Target: a lattice parameter a of 15.37 Å for MgCd4HgSe6 (Cm), within 0.04 Å. The share of Se replaced by S is varied in r2SCAN runs with VASP. Settings are limited to 0, 33.3, 50, 83.3 and 100 %.

A first run at 100 % yields 15.26 Å. The opening run took the outermost setting and fell short of the target. This leaves a single direction open. Moving to 50 % gives 15.61 Å.

From the last two runs, a straight line points to about 84 %. Running at the nearest setting, 83.3 %, gives 15.37 Å. This meets the target of 15.37 Å within tolerance, and no further runs are needed.